Which crystal should we pick? The candidates are 11 crystals that contain lanthanum. The goal is an elastic constant C33 of 325.57 GPa, within 10.00 GPa. We compute the elastic constant C33 of each candidate separately, with MACE-MPA-0 in MACE. Each candidate's mean nearest-neighbour distance is known from earlier calculations. The table lists them.

\begin{tabular}{lrr}
\hline
candidate & structure & mean nearest-neighbour distance (Å) \\
\hline
LaIn6 & P4/nbm & 2.9940 \\
La2Ti2SO5 & P4/mmm & 2.1877 \\
La2ScTiO6 & P4/mmm & 2.1505 \\
LaAl2BiO6 & P4/mmm & 2.0614 \\
KLaTiRuO6 & P4/mmm & 2.1315 \\
La2AlBiO6 & R-3 & 2.0767 \\
La2AgAu4Sn & R-3m & 3.0833 \\
LaNbSi2O8 & I-4m2 & 1.7607 \\
La3BiCl4O4 & I4mm & 2.6169 \\
LaTiPb & P6\_3/mmc & 3.1060 \\
La2Al8Ru & P4/mmm & 2.8649 \\
\hline
\end{tabular}

Among crystals that contain lanthanum, a larger mean nearest-neighbour distance mostly goes with a lower elastic constant C33. This guides our choice.

The first candidate is LaIn6. Its elastic constant C33 comes out at 81.07 GPa. With the result below the target, the search moved to LaAl2BiO6, whose mean nearest-neighbour distance is smaller at 2.0614 Å, and obtained 316.45 GPa. This crystal is the one we were looking for.